Among 13 crystals of two elements, one with a minimum optical phonon frequency of 106.34 cm⁻¹, within 4.00 cm⁻¹, is sought. Calculations with PET-OMAD-S in UPET are run one candidate at a time.

Earlier calculations report the bulk modulus for all candidates. The values are collected in the following table.

\begin{tabular}{lrr}
\hline
candidate & structure & bulk modulus (GPa) \\
\hline
Ti2Sn & P6\_3/mmc & 113.71 \\
NbMo3 & Cmmm & 230.59 \\
Si7Ge5 & P3m1 & 78.12 \\
K2O & rutile & 25.69 \\
Ge11C3 & Cm & 95.16 \\
Ta3Mo4 & C2/m & 227.21 \\
TiPd3 & Cu3Au type & 188.62 \\
Ta8W & I4/mmm & 183.47 \\
Si9Sn & I-4 & 80.93 \\
SrBi3 & Cu3Au type & 47.08 \\
YPt3 & Cu3Au type & 177.74 \\
TaN & NiAs type & 319.66 \\
SiO2 & rutile & 281.15 \\
\hline
\end{tabular}

Earlier results for crystals of two elements show a trend. Those with a higher bulk modulus mostly have a higher minimum optical phonon frequency. We use this to guide the choice.

1. The search begins with Ti2Sn. Its minimum optical phonon frequency is 51.87 cm⁻¹.
2. Too low. A crystal with a higher bulk modulus is next. Ta3Mo4 has 227.21 GPa and gives 102.59 cm⁻¹.

This crystal meets the target. The search took two runs.